Finding the pressure that gives RbTe2Se6 (R-3m) a chosen volume per atom

The task is to find the pressure that brings the volume per atom of RbTe2Se6 (R-3m) to 32.764 Å³, within 0.200 Å³. Each run is an r2SCAN calculation in the unnamed plane-wave code. Runs are available only at 0, 1, 2 and 3 GPa.

At 3 GPa, the first run yields 31.838 Å³.

At this point the value is too low. A known fact helps here: pressure lowers the volume per atom. It points the search toward 2 GPa. The value for 2 GPa is 32.772 Å³. The result is close enough to 32.764 Å³. The search is complete after two runs.